This search determines the share of Ag replaced by Pd that brings the longitudinal speed of sound of Ag (fcc) to 4.622 km/s, within 0.040 km/s. Calculations use PBEsol and are performed in VASP. Runs are available only at the following settings: 0, 25, 50, 75 and 100 %.

The first run is made at 0 % and gives 3.933 km/s.

Run 1 was made at an extreme setting, and its result was too low. The search therefore continues on one side only, with 25 %. Result: 4.147 km/s.

From a linear estimate the target lies at about 80 %. At 75 %, the nearest available setting, the value is 4.643 km/s.

This meets the target within the tolerance, which concludes the search.